Strain along [1-100] under uniaxial stress as a handle on the volume per atom of Mg2GeSnO6 (R3)

We look for the strain along [1-100] under uniaxial stress at which Mg2GeSnO6 (R3) has a volume per atom of 10.70 Å³, within 0.01 Å³, using rigid-ion Morse in LAMMPS. We can run the calculations at -1.6, -0.8, 0, +0.8 and +1.6 %, and at no other settings.

Our first run is at 0 %. It yields 10.66 Å³.

The current result is too low. We know that stretching a crystal usually gives it more volume, so we move to +0.8 %, and the value there is 10.70 Å³.

The result lies within the tolerance, and the search is done after two runs.